Screening single layers by ionisation energy

I have 10 single layers to choose from and want one with an ionisation energy of 5.8 eV, within 0.1 eV. The ionisation energy is calculated with HSEsol in VASP 6.6.1, candidate by candidate. The crystal structures used here had already been relaxed with PBEsol.

For each candidate, the band gap is known from earlier calculations and is given here.

| candidate | band gap (eV) |
|---|---|
| CoCl2 | 3.67 |
| Y2MgH8 | 3.90 |
| PtSnTeSeS2 | 0.81 |
| W3MoSe8 | 2.09 |
| PtSnS4 | 2.14 |
| Sb2TeSe2 | 1.17 |
| PtSnSe2S2 | 1.53 |
| W3MoO8 | 1.90 |
| Hf2TiSnS8 | 1.40 |
| AgBiCl4 | 2.89 |

Within single layers, the earlier data show that a larger band gap usually means a higher ionisation energy. This guides which crystal I look at next.

My first calculation is for PtSnTeSeS2, and it gives 5.4 eV.

The value falls short of the target, so I move to Hf2TiSnS8, whose band gap of 1.40 eV is larger. The calculation gives 6.9 eV.

A straight line through the last two results puts the target at a band gap of about 0.97 eV. Of the crystals left, Sb2TeSe2 comes nearest, with 1.17 eV, and it gives 5.8 eV.

So this is the crystal the search was after, and I stop here.